### Search among crystals that contain lead for a target maximum atomic spin moment

Which of 12 crystals that contain lead has a maximum atomic spin moment of 3.1 μB, within 0.3 μB? To answer this, PBE+U calculations in VASP were run for one candidate at a time. For reference, the candidates' volumes per atom from earlier calculations were as follows.

| candidate | structure | volume per atom (Å³) |
|---|---|---|
| Gd4PtPb | F-43m | 28.96 |
| MnRuPb2O6 | I4/m | 12.75 |
| Ni4PbO8 | R-3m | 12.95 |
| Cr4PbO8 | R-3m | 13.94 |
| V6SnPb2O18 | R3m | 13.17 |
| EuNi2Sn3Pb | Pnma | 22.12 |
| V4Pb2O9F2 | C2/m | 12.58 |
| SrMnPbO4 | P2_12_12_1 | 16.27 |
| Gd2Pd3Pb2 | Pbam | 22.89 |
| Hf2V2Pb4O13 | Imm2 | 14.11 |
| V3Pb2O9 | Cc | 14.44 |
| Eu2In6RhPb2 | P4/mmm | 26.73 |

Earlier results for crystals that contain lead showed that those with a larger volume per atom mostly had a larger maximum atomic spin moment. This trend guided the choice of candidates.

First, Ni4PbO8 was calculated. Its maximum atomic spin moment came out as 1.6 μB. Below target, so the search moved to a larger volume per atom: SrMnPbO4 (16.27 Å³) gave 3.0 μB. With this result inside the tolerance, the crystal was identified and no further candidates were examined. The search used two runs.